The task is to find which of 14 crystals that contain bismuth has a minimum direct gap of 1.9 eV, within 0.1 eV. The minimum direct gap is calculated for one candidate at a time, with PBE in SIESTA. From earlier calculations, the formation energy of each candidate is already known, and the values are listed below.

| candidate | structure | formation energy (eV/atom) |
|---|---|---|
| SrMg2Bi2 | P-3m1 | −0.622 |
| ScBiO3 | Cm | −2.386 |
| Y2NbBiO7 | Imma | −2.782 |
| CdBiS2Br | C2/m | −0.751 |
| LiBiO3 | R-3c | −1.085 |
| AlBiO4 | P3_221 | −1.326 |
| NaLiBi2F12 | R-3m | −2.167 |
| ScAlInBiO6 | R3 | −2.191 |
| Na2Bi2SO3 | Imm2 | −1.136 |
| Li3Bi | P6_3/mmc | −0.469 |
| BeBi3PS4 | P-43m | −0.193 |
| ScPb2BiO6 | Imm2 | −1.588 |
| Y2BiSbO7 | Imma | −2.301 |
| SnPbBi2O6 | R-3 | −1.224 |

Since earlier results for crystals that contain bismuth show that a higher formation energy mostly comes with a smaller minimum direct gap, we choose the next candidate with this in mind. The search starts with Na2Bi2SO3, for which the result is 1.6 eV. The value is too low. A lower formation energy should help, so we take AlBiO4, whose formation energy is −1.326 eV/atom, and obtain 1.3 eV. The result for AlBiO4 moved away from the target, against the rule of thumb, so the formation energy is not all that counts. The search continues nonetheless. Since the result is below the target, we turn to a crystal with a lower formation energy, namely ScPb2BiO6 (−1.588 eV/atom). It gives 0.9 eV. The result for ScPb2BiO6 does not follow the expected trend and lies further from the target. So the formation energy is not all that counts, and the search goes on. Since the result is below the target, we turn to a crystal with a lower formation energy, namely ScBiO3 (−2.386 eV/atom). It gives 2.4 eV. A straight line through the last two results puts the target at a formation energy of about −2.120 eV/atom. Of the candidates left, NaLiBi2F12 comes nearest with −2.167 eV/atom, and it gives 1.9 eV. With 1.9 eV, NaLiBi2F12 meets the target of 1.9 eV, and the search ends after five runs.